Finding the right biaxial strain in the (10-10) plane for a chosen density in Si5Ge2SnC4 (P3m1)

The goal is a density of 4.30 g/cm³ for Si5Ge2SnC4 (P3m1), give or take 0.01 g/cm³. The question is what biaxial strain in the (10-10) plane gets there. We use PET-MAD-S 1.6 calculations in UPET to find out. Runs were possible at a fixed set of settings only. These were -1.5, 0, +1.5 and +3 %.

The first run is at +3 %. It gives 4.21 g/cm³. It is known that stretching a crystal usually lowers its density. With the value too low, the search turns to +1.5 %. The result there is 4.30 g/cm³. That is within the tolerance, and the search ends.